Among 10 crystals that contain sulfur we look for a crystal whose minimum direct gap is 0.71 eV to within 0.10 eV. Each candidate is calculated separately with PBE+D3(BJ), using Quantum ESPRESSO.

Earlier calculations give the following values of mean nearest-neighbour distance for the candidates.

```
candidate   structure  mean nearest-neighbour distance (Å)
AlGaSeS          P3m1                               2.3962
CaS         rock salt                               2.8160
In4SeS3          P3m1                               2.5631
Zn6SeS5          P3m1                               2.3342
Li2CdSiS4         I-4                               2.2498
In4Se3S            Pm                               2.6129
MgSnS2           I4mm                               2.5132
Al2SeS          P-3m1                               2.3825
Ga4In4Se7S       P3m1                               2.5482
SnS2            I-42d                               2.4241
```

For crystals that contain sulfur, earlier results suggest that a larger mean nearest-neighbour distance usually comes with a smaller minimum direct gap, so the choice follows that trend. First, Li2CdSiS4 is calculated, with a minimum direct gap of 3.42 eV. The last value is too high. Choosing a larger mean nearest-neighbour distance leads to In4Se3S, with a mean nearest-neighbour distance of 2.6129 Å, which gives 0.37 eV. The last two points, taken on a straight line, give about 2.5724 Å as the mean nearest-neighbour distance for the target. The nearest remaining crystal is In4SeS3, at 2.5631 Å, and it yields 0.65 eV. This crystal is the one sought, and the search ends.